A search among crystals that contain boron for a chosen Young's modulus

Of 12 crystals that contain boron, the aim was to identify one with a Young's modulus of 108.0 GPa, to within 20.0 GPa. The Young's modulus was obtained with PBEsol in VASP, candidate by candidate. Values of the formation energy for all candidates came from earlier calculations and are shown below.

```
candidate          formation energy (eV/atom)
Al2BSb2As (I-4m2)                        0.07
Ga2BAsP2 (I-4m2)                        -0.15
TiAl2B6 (R-3m)                          -0.36
InBAs2 (R3m)                             0.27
BPS4 (I-4)                              -0.33
Mn2B (I4/mcm)                           -0.50
Al3B2As3P2 (Imm2)                       -0.14
Al2BAs3 (P3m1)                          -0.09
BP (wurtzite)                           -0.43
LaNi2B2C (I4/mmm)                       -0.47
AlB2N3 (Cmc2_1)                         -1.27
WMoB2 (I-4m2)                           -0.50
```

For crystals that contain boron, a higher formation energy had mostly coincided with a lower Young's modulus in earlier results, so candidates were selected with this in mind.

First, Al3B2As3P2 was calculated, with a result of 141.6 GPa. This was too high, so a crystal with a higher formation energy was tried next: Al2BAs3, with a formation energy of -0.09 eV/atom. It gave 118.2 GPa. With this result the crystal being looked for had been found, after two runs.